## Finding the biaxial strain in the (001) plane that gives HfSiC2 (Cm) a chosen mean nearest-neighbour distance

Goal: a mean nearest-neighbour distance of 1.9414 Å for HfSiC2 (Cm), within 0.0010 Å, by choosing the biaxial strain in the (001) plane. Method: LDA, run in VASP. Only the settings -3, -2, -1 and 0 % are open to us.

First run: at 0 %, the result is 1.9692 Å. At this point the value is too high. A known fact helps here: stretching a crystal usually moves its atoms apart. It points the search toward -1 %. The value for -1 % is 1.9599 Å.

A linear estimate from the last two runs points to about -3.0 %. The closest setting we can use is -3 %. The result there is 1.9409 Å. This meets the target within the tolerance. The search took three runs.